Here we search for the pressure that gives Li2Te (antifluorite) a band gap of 2.27 eV, to within 0.01 eV. The calculations are done with PBE, using FLEUR MaX-R8.1. Before these calculations, the crystal structures had been relaxed with PBEsol. Only the following settings are open to us for calculations: 0, 1.5, 3 and 4.5 GPa. Any answer must come from one of these.

The search starts at 0 GPa, where the result is 2.47 eV. With 1.5 GPa, the next run gives 2.40 eV. We chose this setting because the first run, made at one end of the range, gave a value that was too high, which leaves only the settings on one side. If we draw a straight line through the last two results, it meets the target at roughly 4.3 GPa. We take the closest available setting, 4.5 GPa, and get 2.27 eV. This is within the tolerance, so we stop. In total the search needed three runs.